This search looks for the biaxial strain in the (111) plane at which the volume per atom of Cr3Ge (Cu3Au type) hits 12.283 Å³ to within 0.020 Å³, using PBE as implemented in CP2K 2026.2. The setup allows runs at -2.25, -1.5, -0.75 and 0 % and at nothing in between.

Our first setting is -0.75 %. It gives 12.230 Å³. Our last value was too low, and since stretching a crystal usually gives it more volume, we know where to look next. The run at 0 % gives 12.314 Å³. We stop here with no setting that works. The results for -0.75 % and 0 % lie on either side of 12.283 Å³, and these two settings are next to each other, so there is nothing in between to try. Neither is within the tolerance. The closest is 0 %, giving 12.314 Å³, and a straight line between the two results crosses the target at about -0.28 %.